# Matching a target band gap in MgZnSe2 (P3m1) through the thickness of a film with (11-20) faces

The question is at which thickness of a film with (11-20) faces the band gap of MgZnSe2 (P3m1) reaches 2.482 eV, within 0.030 eV. I answered it with calculations using PBEsol in VASP 6.6.1. Settings other than 4.1, 6.1, 8.2 and 10.2 Å could not be run, so only those values are covered.

First try: 10.2 Å, which gives 2.263 eV.

With the first run at the end of the range already too low, the search could only move one way. Running 6.1 Å gave 2.490 eV. That matches 2.482 eV within tolerance, so the search is done.